Calculations with r2SCAN, performed in the unnamed code, are used to determine the pressure at which the volume per atom of Au4SnPbP4 (Amm2) equals 20.936 Å³ to within 0.040 Å³. Within this study, a crystal can be evaluated at 0, 1, 2 and 4 GPa only.

The initial setting is 1 GPa. This gives 20.678 Å³. So far the value is too low. It is known that pressure lowers the volume per atom. The search therefore moves to 0 GPa, and the result is 20.910 Å³. The target of 20.936 Å³ is thereby met within the tolerance, and the search stops here.